The search covers 14 crystals that contain oxygen, with a target band gap of 2.608 eV and a tolerance of 0.100 eV. Calculations are made with PBE in GPAW, one candidate at a time. The table below lists the formation energy of every candidate, as obtained in earlier calculations.

```
candidate             structure  formation energy (eV/atom)
Y2O3                     P6/mmm                     −3.3915
KScTaBiO6                  P4mm                     −2.1652
MgZn3Cd2O6                   Cm                     −1.4667
MgZn3Ge4O12                  C2                     −1.6613
Ba2SrHf4SnO12            I4/mmm                     −3.0665
Rb2Sn2O3                   R-3m                     −1.4205
Mg3Zn2O5                   C2/m                     −2.1261
HfSi2GeO8                   P-1                     −2.4220
NbRu3O8                    Cmmm                     −1.4528
ZnIn2GeO6                   R-3                     −1.4537
Zr2SiGeO8                   I-4                     −2.7666
Ba4Nb2AlFeO12              Amm2                     −2.6701
Mg4CdO5                    Immm                     −2.2902
BaGeO3         cubic perovskite                     −2.0409
```

In choosing among the candidates, use is made of the observation that, for crystals that contain oxygen, a higher formation energy mostly goes with a smaller band gap. For Rb2Sn2O3, the first candidate, the band gap comes out as 1.228 eV. The result is too low. Mg3Zn2O5, whose formation energy is lower at −2.1261 eV/atom, follows and gives 2.597 eV. This crystal is therefore the one that was sought, and the search ends.